Selecting from point defects in crystals that contain nitrogen by defect formation energy

Here the search runs over 11 point defects in crystals that contain nitrogen, seeking a defect formation energy of -2.6 eV within 0.3 eV. We compute one candidate at a time, with LDA in VASP. We already have the outward shift of the neighbours for each candidate from previous calculations:

| candidate | crystal structure | defect | mean outward shift of neighbours (Å) |
|---|---|---|---|
| Si9Ge3N16 | P1 | Si vacancy (site 8 of 9), cell of 27 atoms | 0.475 |
| Zr4HfCN4 | R-3m | N vacancy (next to 3 Hf and 3 Zr), cell of 29 atoms | 0.071 |
| AlGa4InN6 | Cm | Ga vacancy (site 3 of 4), cell of 35 atoms | 0.255 |
| Al5GaN6 | Cm | Ga-on-Al antisite (site 1 of 5), cell of 36 atoms | 0.043 |
| Ge3N4 | I-43d | Ge vacancy, cell of 27 atoms | -0.003 |
| Mg2SiSnN4 | I-4 | Mg vacancy (site 2 of 2), cell of 31 atoms | 0.179 |
| Si3Ge3N8 | P-6 | Si-on-Ge antisite, cell of 28 atoms | -0.077 |
| HfSi2N4 | Pm | N vacancy (site 8 of 8), cell of 27 atoms | -0.033 |
| ZrHfMoN3 | P3m1 | Zr vacancy (site 1 of 2), cell of 47 atoms | 0.046 |
| ZrN | NiAs type | Zr vacancy, cell of 35 atoms | 0.105 |
| ScN | rock salt | Sc vacancy, cell of 31 atoms | 0.123 |

In earlier results for point defects in crystals that contain nitrogen, candidates with a larger outward shift of the neighbours have mostly had a higher defect formation energy, which points the search in a useful direction.

The first candidate is the Ga vacancy in AlGa4InN6, with a defect formation energy of 8.0 eV.

Too high. The next candidate, the Si-on-Ge antisite in Si3Ge3N8, has a smaller outward shift of the neighbours (-0.077 Å) and gives -2.5 eV.

That matches -2.6 eV within the tolerance, so this crystal is the one sought, found after two runs.